Calculations with SevenNet-l3i5 in SevenNet seek the biaxial strain in the (10-10) plane at which the volume per atom of Zn2Al2O5 (P6_3/mmc) equals 10.294 Å³, within 0.010 Å³. Runs can be made at -3, -2, -1 and 0 % only.

At 0 %, the first result is 10.571 Å³. The result so far was too high. Since stretching a crystal usually gives it more volume, the next run used -2 %. It gave 10.383 Å³. The last two runs define a straight line. It meets the target at about -2.9 %. The next run is at -3 %, the nearest setting. The result is 10.300 Å³. This is close enough to the target. The search took three runs in all.

The runs are collected in the table below. They are listed in the order in which they were carried out.

| strain (%) | volume per atom (Å³) |
|---|---|
| 0 | 10.571 |
| -2 | 10.383 |
| -3 | 10.300 |